This search looks for the biaxial strain in the (11-20) plane that gives CuCN (P6mm) a band gap of 1.385 eV, within 0.008 eV. Each run is a calculation with r2SCAN in GPAW. Runs were possible at a fixed set of values, namely -1.2, 0, +1.2 and +2.4 %.

A first run at 0 % returns 1.293 eV. Too low, then. One point alone does not reveal the direction, so the next run is at +1.2 %. It returns 1.341 eV.

The last two runs define a straight line. It hits the target at roughly +2.3 %. At +2.4 %, the nearest setting, the value is 1.380 eV. That is within the tolerance, so the search ends here.